Among 13 crystals of three elements, we look for an elastic constant C12 of 27.1 GPa within 3.0 GPa, calculating one candidate after another with PET-MAD-S 1.6 in UPET. Below is the volume per atom of each candidate, as obtained in earlier calculations.

```
candidate             volume per atom (Å³)
Ca3PbF8 (P4/mmm)                    14.444
SiSn2Pb (P3m1)                      32.645
Ga5As4P (I-4m2)                     22.281
Si4SnC3 (P3m1)                      13.830
ThRu3B2 (P6/mmm)                    13.523
Ge4SeS7 (R3m)                       19.896
MgCdSe2 (P-4m2)                     27.482
Li2GeN2 (I4/mmm)                    14.637
TiAl2Ag (P-6m2)                     16.305
YPdGe (half-Heusler)                21.785
Sr3Sc2S6 (I4/mmm)                   25.672
Na2Hf3Cl8 (R3m)                     23.251
Zn5Te4Se (R3m)                      27.350
```

Earlier results for crystals of three elements show that those with a larger volume per atom mostly have a lower elastic constant C12. This guides the choice of candidates.

1. We begin with Ca3PbF8, which gives 63.7 GPa.
2. Too high. The next choice is Ge4SeS7, whose volume per atom of 19.896 Å³ is larger, and its result is 34.8 GPa.
3. From the last two results, a linear estimate points to a volume per atom of roughly 21.349 Å³. Among those left, YPdGe is closest with 21.785 Å³. It returns 68.3 GPa.
4. YPdGe did not follow the expected trend: its result lies further from the target. Other factors besides the volume per atom matter, and the search continues. To bring the value down, the next candidate has a larger volume per atom. This is MgCdSe2 at 27.482 Å³, giving 27.5 GPa.

The result is close enough to 27.1 GPa, and this crystal completes the search.